This part asks at which pressure the lattice parameter a of AlRh (CsCl type) comes to 2.9602 Å, with a tolerance of 0.0020 Å. To answer this, calculations were run with PBEsol in Quantum ESPRESSO 7.5. Only a fixed set of settings is available for the runs, namely 0, 2.5, 5 and 7.5 GPa.

The value at 0 GPa, the first setting tried, is 2.9724 Å. At this stage the value is too high. Since pressure usually shortens the lattice parameters, the search moved to 5 GPa, and the calculation there gave 2.9503 Å. Following a straight line through the last two points, the target should be reached at about 2.8 GPa. At 2.5 GPa, the closest setting available, the result is 2.9611 Å. This result is close enough to the target of 2.9602 Å, and the search stops after three runs.